Search for a target transverse speed of sound among crystals of three elements

We looked for a transverse speed of sound of 2.25 km/s, within 0.10 km/s, among 12 crystals of three elements. One candidate at a time was calculated with PBEsol in the unnamed plane-wave code.

The candidates and their known mean atomic mass are listed below.

\begin{tabular}{lrr}
\hline
candidate & structure & mean atomic mass (u) \\
\hline
Ga7AsP6 & Cm & 53.49 \\
Sc3AlN4 & Pmmm & 27.23 \\
ZrWC & P3m1 & 95.69 \\
CaMg2As2 & P-3m1 & 47.71 \\
Ru2WMo & P4/mmm & 120.48 \\
Al5As2P3 & Imm2 & 37.77 \\
TaRh6Mo & P-6m2 & 111.80 \\
HfGe2N4 & Cc & 54.25 \\
Ga3In2N5 & C2 & 50.88 \\
ZrSi2N3 & P-3m1 & 31.57 \\
In6AsN5 & P31m & 69.49 \\
TaAgS3 & R3c & 77.00 \\
\hline
\end{tabular}

The search is guided by a trend seen in earlier results for crystals of three elements. In these, a higher mean atomic mass is mostly accompanied by a lower transverse speed of sound.

The first candidate was CaMg2As2, with a transverse speed of sound of 3.31 km/s.

To lower the result, the next candidate needed a higher mean atomic mass. In6AsN5, with 69.49 u, gave 2.59 km/s.

Drawing a straight line through the last two results gives a mean atomic mass of about 79.77 u for the target. We chose TaAgS3, at 77.00 u, and obtained 1.61 km/s.

The search ended without a match. Given the results so far and the rule that guided the search, the wanted crystal should have a mean atomic mass between 69.49 u and 77.00 u. None of the untried candidates falls within this interval. The closest result was that of In6AsN5, at 2.59 km/s.